A target minimum direct gap among crystals of space group P6_3/mmc

We have 12 crystals of space group P6_3/mmc and want the one whose minimum direct gap is 4.955 eV, give or take 0.070 eV. Using PBEsol+D3 in GPAW 26.7.0, we compute the minimum direct gap candidate by candidate. The mean atomic mass is already known for every candidate, as listed below.

| candidate | mean atomic mass (u) |
|---|---|
| NaBeSb | 51.25 |
| Li3As | 23.94 |
| Li3Sb | 35.65 |
| Li3Bi | 57.45 |
| Li3P | 12.95 |
| KZnP | 45.15 |
| InCuO2 | 52.59 |
| C | 12.01 |
| InSe | 96.90 |
| GaSe | 74.35 |
| GaS | 50.89 |
| InTe | 121.21 |

For crystals of space group P6_3/mmc, earlier results suggest a simple rule: a higher mean atomic mass mostly means a smaller minimum direct gap. We follow it here.

1. Starting with GaSe, we get 0.823 eV.
2. Too low, so we move to a lower mean atomic mass and try C (12.01 u), which gives 4.931 eV.

This crystal meets the target, and we stop after two runs.